## Adjusting the shear strain between [001] and [100] to set the mean nearest-neighbour distance of FeCoB2 (Amm2)

We seek the shear strain between [001] and [100] at which FeCoB2 (Amm2) has a mean nearest-neighbour distance of 1.9673 Å, to within 0.0006 Å, and determine it with PBE calculations in VASP 6.6.1. For this question the available settings are 0, +1.5, +3 and +4.5 %, and the answer must be drawn from among them.

We begin at +4.5 % and obtain 1.9553 Å. The first run used a setting at one end of the available range, and its value came out too low. Only the settings on one side of it therefore remain, and the next is +3 %, which gives 1.9592 Å. The last two runs, joined by a straight line, point to roughly -0.1 %. At 0 %, the nearest available setting, the result is 1.9673 Å. This is close enough to the target, and no further run is needed.